This study searches among 14 crystals of space group Imm2 for one with a mean nearest-neighbour distance of 1.967 Å, to within 0.030 Å, calculating candidates one by one with PBE in VASP 6.6.1.

For all candidates, the mean atomic mass is known in advance, as shown below.

```
candidate    mean atomic mass (u)
LiTiFeO4                       25
Al2Ga2InSb5                    92
SnSiO4                         35
Zn3Ge3P4F4                     44
AlWMo2                        101
Ga3Bi2As                      117
BaTiSnPbO6                     61
ZrTiCrN3                       39
YAl2InO6                       35
Ga3Bi2P                       110
ZrTaNbN3                       68
AlGaInAs3                      73
InBiTeS2                      103
Zn3Cd4Se7                      86
```

Previous work on crystals of space group Imm2 indicates that a higher mean atomic mass usually accompanies a larger mean nearest-neighbour distance. This relation helps decide which candidate to try next. The first calculation, for Ga3Bi2P, yields a mean nearest-neighbour distance of 2.529 Å. The result lies above the target, so the next choice is BaTiSnPbO6, with a lower mean atomic mass of 61 u. This gives 2.064 Å. A straight line through the last two results puts the target at a mean atomic mass of about 51 u. Of the crystals left, Zn3Ge3P4F4 comes nearest (44 u), and it gives 2.131 Å. The result for Zn3Ge3P4F4 moved away from the target, contrary to the rule of thumb, so the mean atomic mass is evidently not all that counts. The search continues. Since the last result is too high, LiTiFeO4 is chosen next for its lower mean atomic mass of 25 u. The calculation gives 1.968 Å. Its result matches the target of 1.967 Å within the tolerance, so the search stops after four runs with this crystal.